## Searching films that contain oxygen for a wanted ionisation energy

Here we ask which of 15 films that contain oxygen comes within 0.10 eV of an ionisation energy of 6.66 eV. Calculations with PBE in CP2K 2026.2 are run for one candidate after another.

The table below gives the band gap for each candidate, taken from earlier calculations.

```
candidate        crystal structure                    film  band gap (eV)
NbNO(110)                   I4_1md                   7.0 Å            1.8
AlPO4(001)                    P2_1                   4.5 Å            5.6
Li2CuO2(010)                  Immm                   5.6 Å            1.4
BaSb2O6(11-20)               P-31m                  10.8 Å            2.0
MgCd2O3(11-20)                P3m1                   7.0 Å            1.1
Ge6Sb2N4O3(110)                  –  9 Å, Sb at the surface            0.4
Ti2N2O(010)                     Cc                   5.2 Å            1.6
PbCO3(001)                    Pnma                   4.3 Å            3.3
Na2ZnGeO4(010)                C2/m                   7.6 Å            1.2
LaScO3(001)                   Pnma                   5.7 Å            3.2
Li2HIO(001)                   Pnma                  13.2 Å            3.8
HfO2(010)                   Pca2_1                  10.1 Å            3.7
LuYO3(11-20)                  P3m1                   5.4 Å            2.3
CaTa2O6(100)              P4_2/mnm                   4.9 Å            3.6
Al2O3(0001)                   R-3c                  13.1 Å            4.8
```

Earlier results for films that contain oxygen show that those with a larger band gap mostly have a higher ionisation energy as well. We use this to guide the choice among the candidates.

First up is Ge6Sb2N4O3(110). Its ionisation energy is 4.77 eV.

The value lies below the target, so we turn to LuYO3(11-20), whose band gap of 2.3 eV is larger. It comes out at 3.88 eV.

LuYO3(11-20) did not behave as the rule of thumb suggested: its result moved away from the target. So the band gap is not the whole story, and we keep searching. We are too low, which points to a crystal with a larger band gap. With 5.6 eV, AlPO4(001) fits, and it gives 8.28 eV.

Joining the last two results with a straight line points to a band gap of about 4.4 eV. Among the remaining crystals, Al2O3(0001) is closest with 4.8 eV. It yields 6.64 eV.

This is the crystal that meets the target, found after four runs.